There are 11 crystals of space group I4/mmm to choose from. The aim is a basal-plane lattice thermal conductivity at 300 K of 28.11 W/(m K), within 1.00 W/(m K). Candidates are calculated one after the other with PBEsol in VASP. We begin with known results. Earlier calculations provide the Debye temperature of each candidate, as listed below.

<table>
<tr><th>candidate</th><th>elastic Debye temperature (K)</th></tr>
<tr><td>K2MgF4</td><td>421.1</td></tr>
<tr><td>Cs2HgO2</td><td>140.4</td></tr>
<tr><td>Rb2HgO2</td><td>172.2</td></tr>
<tr><td>Sc2InN3</td><td>690.3</td></tr>
<tr><td>BaCu2S2</td><td>307.1</td></tr>
<tr><td>K6SeS2</td><td>221.5</td></tr>
<tr><td>Al2GaN3</td><td>972.3</td></tr>
<tr><td>K2HgO2</td><td>215.7</td></tr>
<tr><td>Bi2SeO2</td><td>240.6</td></tr>
<tr><td>Mg6ZnO7</td><td>836.6</td></tr>
<tr><td>Na6SeS2</td><td>325.3</td></tr>
</table>

For crystals of space group I4/mmm, earlier results indicate that the Debye temperature and the basal-plane lattice thermal conductivity at 300 K tend to rise together. This informs which candidate to try.

The search starts with Bi2SeO2, which gives 3.02 W/(m K). The value is too low. A higher Debye temperature is called for, so Mg6ZnO7 comes next (836.6 K). The result is 24.71 W/(m K). A straight line through the last two results puts the target at a Debye temperature of about 930.0 K. Of the remaining candidates, Al2GaN3 comes nearest, at 972.3 K. It gives 31.38 W/(m K). This search closes without a result after three runs. Its guiding rule and the values found so far point to a Debye temperature above 836.6 K and below 972.3 K. No candidate left untried lies in that window. The best approach was 31.38 W/(m K), for Al2GaN3.